For ZnS (P6_3mc), the pressure is varied until the volume per atom reaches 19.153 Å³ within 0.040 Å³, with each run calculated by Stillinger-Weber in LAMMPS 22 Jul 2025. The choice is limited to 0, 1.5, 3 and 4.5 GPa, because runs were possible only at these settings.

We start at 0 GPa, which gives 19.747 Å³.

Up to this point the value was too high. It is known that pressure lowers the volume per atom, so the search moved to 1.5 GPa and obtained 19.417 Å³.

A straight line through the last two runs reaches the target at about 2.7 GPa. The nearest available setting is 3 GPa, which gives 19.153 Å³.

The difference from the target is within the tolerance, and the search was complete after three runs.

The following table gives every run from this section in the order of calculation.

```
pressure (GPa),volume per atom (Å³)
0,19.747
1.5,19.417
3,19.153
```